Using SevenNet-l3i5 in SevenNet, we searched among 9 crystals that contain cadmium for one whose formation energy is −1.203 eV/atom, allowing a deviation of 0.060 eV/atom, and calculated the candidates one by one.

As a starting point, the mean nearest-neighbour distance of each candidate, obtained in earlier calculations, is given in the table below.

```
candidate	structure	mean nearest-neighbour distance (Å)
Cd4CF4	I4/mmm	2.32
MgZn2Cd2O5	Cm	2.04
VCd2Ge	P4/mmm	2.87
CdHgO2	P3m1	2.25
CdPbTe2	P3m1	2.95
Al2Cd4AgIr	R3m	2.72
Mg6CdHgF16	C2/m	2.03
Cd2CuAuPb2	F222	2.90
MgZnCd4O6	Cm	2.07
```

For crystals that contain cadmium, previous results indicate that the formation energy tends to be higher where the mean nearest-neighbour distance is larger, and the choice of the next candidate followed this trend.

1. A first calculation, for Mg6CdHgF16, yielded a formation energy of −3.113 eV/atom.
2. This is too low, so we turned next to a crystal with a larger mean nearest-neighbour distance, namely Al2Cd4AgIr, whose mean nearest-neighbour distance is 2.72 Å. It gave −0.090 eV/atom.
3. With the value above the target, we moved to Cd4CF4, whose mean nearest-neighbour distance of 2.32 Å is smaller, and found −1.182 eV/atom.

This is the crystal that was sought, so the search ended here after three runs.